For AlBN2 (R3m), the pressure is sought at which the volume per atom comes to 8.145 Å³ (within 0.020 Å³). The runs use rev-vdW-DF2 in CP2K 2026.2. Only the settings 0, 2.5, 5 and 10 GPa are available for runs.

Starting at 0 GPa, the result is 8.310 Å³. 5 GPa is chosen next, because the value is too high and pressure lowers the volume per atom. It gives 8.143 Å³. The target 8.145 Å³ is met within the tolerance, and the search ends. Exactly 8.145 Å³ would lie at about 4.94 GPa, by interpolation between runs.